## Setting the minimum optical phonon frequency of NaBr (rock salt) through the choice of biaxial strain in the (111) plane

Calculations with PBE in VASP determine at which biaxial strain in the (111) plane the minimum optical phonon frequency of NaBr (rock salt) reaches 118 cm⁻¹ within 1 cm⁻¹. Calculations are available only at -1.5, -0.75, +0.75 and +1.5 %.

The first run, at +0.75 %, gives 122 cm⁻¹. This is too high, and one run does not show which way to go, so a second run is made at -0.75 %. It gives 127 cm⁻¹. From a straight line through the last two results, the target lies at about +1.95 %. We run at +1.5 %, the nearest setting available, and obtain 118 cm⁻¹. This lies within tolerance, so the search stops after three runs.